The goal is to find the biaxial strain in the (100) plane that gives BaSr2Ti3O9 (P4/mmm) a volume per atom of 12.115 Å³, within 0.010 Å³. Calculations with PET-OMAD-S in UPET 0.3.1 are used for this. Results can be computed for -0.5, 0, +0.5 and +1 %, but not for any other setting.

The first calculation is at 0 %. The result is 12.033 Å³. So far the result is too low. Since stretching a crystal usually gives it more volume, the next setting should be +1 %. The run with +1 % gives 12.199 Å³.

I drew a straight line through the last two results. It meets the target at about +0.49 %. The nearest setting is +0.5 %, which gives 12.115 Å³. The result matches 12.115 Å³ within the tolerance. So the search stops after three runs.